I went looking among 12 crystals that contain silicon for one with a volume per atom of 11.95 Å³ (tolerance 0.40 Å³), running VASP 6.6.1 with r2SCAN on one candidate after another. I already had the mean atomic mass for all of them:

```
candidate             mean atomic mass (u)
Be2Si (antifluorite)                    15
SiGe5 (P3m1)                            65
CoSi2 (fluorite)                        38
HfSi (rock salt)                       103
ZrSi2 (P6/mmm)                          49
Si2Ge (P-3m1)                           43
TiSi (Cmmm)                             38
Ta3Si (P4_2/n)                         143
Mo3Si (Cu3Au type)                      79
CoSi (CsCl type)                        44
Zr3Si2 (P4/mbm)                         66
MnSi (P2_13)                            42
```

Among crystals that contain silicon, a higher mean atomic mass has mostly gone with a larger volume per atom in earlier results. I let that steer which candidate to try. First up was SiGe5, at 22.30 Å³. That was too high. I tried Be2Si next, with a mean atomic mass of 15 u, which is lower, and found 12.29 Å³. So this is the crystal I was looking for, and I stopped after two runs.